At which strain along [001] under uniaxial stress does the minimum optical phonon frequency of TiAg (P4/nmm) come to 104.95 cm⁻¹, within 0.40 cm⁻¹? We answer this with LDA calculations in the unnamed plane-wave code. Runs are available at -1.5, -0.75, 0, +0.75 and +1.5 % and at no other setting.

A first calculation at 0 % gives 100.89 cm⁻¹. This is too low, and one run does not show which way to go, so we try +0.75 % next. It gives 98.58 cm⁻¹. The last two runs define a straight line that hits the target at about −1.32 %. We calculate at the nearest available setting, −1.5 %, which gives 105.15 cm⁻¹. With this the search reaches 104.95 cm⁻¹ within the tolerance and stops.

The table that follows summarizes the runs above, ordered as we make them.

```
strain (%)  min. optical phonon at Γ (cm⁻¹)
0                                    100.89
0.75                                  98.58
−1.5                                 105.15
```